This search goes through 11 crystals that contain arsenic, one at a time, until one shows a band gap of 0.64 eV within 0.05 eV. Method: PBE in VASP. The candidates, with formation energy as known from earlier calculations:

```
candidate             formation energy (eV/atom)
Al2In2SbAs2P (C2)                        -0.3061
AlGa3AsP3 (Amm2)                         -0.4386
NbSb2AsO10 (Amm2)                        -1.4688
In5As3P2 (R3m)                           -0.2306
Ba3SrAg8As8 (I4/mmm)                     -0.4812
Rb2As3 (Fmmm)                            -0.4235
Mn3Pd3AsP2 (P-62m)                       -0.3255
B2AsN (C2/m)                             -0.0654
Al2Ga5As5P2 (R3m)                        -0.4057
Li2CeAs2 (P-3m1)                         -0.9923
AlIn2As3 (P3m1)                          -0.2992
```

Earlier results for crystals that contain arsenic show that those with a higher formation energy mostly have a smaller band gap. This guides the choice.

The search begins with In5As3P2, whose band gap is 0.00 eV. Since the value is too low, Li2CeAs2 is tried next for its lower formation energy of -0.9923 eV/atom. It gives 0.62 eV. This is the crystal sought, and the search ends.